This search looks for the shear strain ε_xy that gives BeTe (zinc blende) an energy above the undeformed crystal of 4.1 meV/atom, to within 0.3 meV/atom. Each run is a PBE calculation in the unnamed plane-wave code. Calculations are available only at +0.29, +0.57, +0.86, +1.14, +1.43, +1.71 and +2 %.

The search starts at +2 %. This gives 5.6 meV/atom. The last result was too high. In general, the energy rises as the crystal is deformed further. This led to +1.14 % as the next setting, with a result of 1.8 meV/atom. Since the target lies between the values at +1.14 % and +2 %, the next setting is +1.71 %. It yields 4.1 meV/atom. This is within the tolerance, and the search ended.